### Target volume per atom of Ga4Te3Se (P3m1): scan in strain along [0001] under uniaxial stress

This section finds the strain along [0001] under uniaxial stress giving Ga4Te3Se (P3m1) a volume per atom of 28.81 Å³, within 0.04 Å³, using PET-OMat-S+D3(BJ) calculations in UPET. Runs exist for 0, +1, +2 and +3 % only. Other settings are not covered.

At 0 %, the first calculation yields 28.58 Å³. The current value is too low. Since stretching a crystal usually gives it more volume, the next setting is +2 %, which gives 29.04 Å³. Fitting a straight line to the last two results puts the target near +1.0 %. The run at +1 %, the closest available setting, gives 28.79 Å³. The result matches 28.81 Å³ within the tolerance. The search ends after three runs.